To see at which pressure W2Mo5 (C2/m) attains a lattice parameter a of 9.393 Å, within 0.004 Å, we run a sequence of calculations with PBEsol in VASP 6.6.1. We should keep in mind that runs can only be made at the following settings: 0, 2.5, 5 and 7.5 GPa.

The first run, at 0 GPa, gives 9.422 Å. The value so far is too high. Since pressure usually shortens the lattice parameters, the next setting should lie on the side this indicates, and so we take 5 GPa, which gives 9.366 Å. A straight line through the last two runs reaches the target at about 2.6 GPa. The nearest available setting is 2.5 GPa, and it gives 9.394 Å. This is within the tolerance, and the search is complete after three runs.